**The strain along [0001] under uniaxial stress at which Al6CoCu2Ag (P3m1) reaches the wanted transverse strain**

To find the strain along [0001] under uniaxial stress that gives Al6CoCu2Ag (P3m1) a transverse strain of 0.4 % (within 0.1 %), I ran SevenNet 0.13.0 with SevenNet-l3i5 at several settings. The calculations can only be done at -1.6, -0.8, +0.8 and +1.6 %, so those are the values to pick from.

I began with a run at +0.8 %. It came out at -0.2 %.

So far the value is too low. Since a crystal that is stretched in one direction usually shrinks across it, the next setting should be -0.8 %. It gives 0.2 %.

A straight line through the last two runs reaches the target at about -1.60 %. The nearest available setting is -1.6 %. It gave 0.5 %.

This lies within the tolerance of the target. The search took three runs.